A target minimum optical phonon frequency among crystals that contain aluminium

The aim is to find, among 13 crystals that contain aluminium, one with a minimum optical phonon frequency of 109.2 cm⁻¹, within 4.0 cm⁻¹. Candidates are calculated one by one with PW91 in SIESTA. For every candidate the mean atomic mass is known in advance:

```
candidate	mean atomic mass (u)
YAlN2 (R-3m)	36.0
ScAl2 (cubic Laves)	33.0
Al2NiRu (P4/mmm)	53.4
Al2NiCu (P4/mmm)	44.1
AlInP2 (P-4m2)	50.9
Al2Ni (I4/mmm)	37.6
Y4AlPd4Bi (P4/m)	101.7
TiAl2Cu (P4/mmm)	41.3
LuAl2 (cubic Laves)	76.3
TiAl2Rh (P4/mmm)	51.2
AlInO3 (R3m)	38.0
AlN (wurtzite)	20.5
TaAlWC (R3m)	100.9
```

In earlier results for crystals that contain aluminium, mean atomic mass and minimum optical phonon frequency mostly move in opposite directions. A candidate with a higher mean atomic mass is therefore expected to have a lower minimum optical phonon frequency.

YAlN2 comes first. Its minimum optical phonon frequency is 164.2 cm⁻¹. That is too high, so the next candidate has a higher mean atomic mass: Al2NiRu, at 53.4 u. It gives 163.2 cm⁻¹. Above the target. LuAl2 has a higher mean atomic mass, 76.3 u, and gives 111.8 cm⁻¹. A match. Search finished after three runs.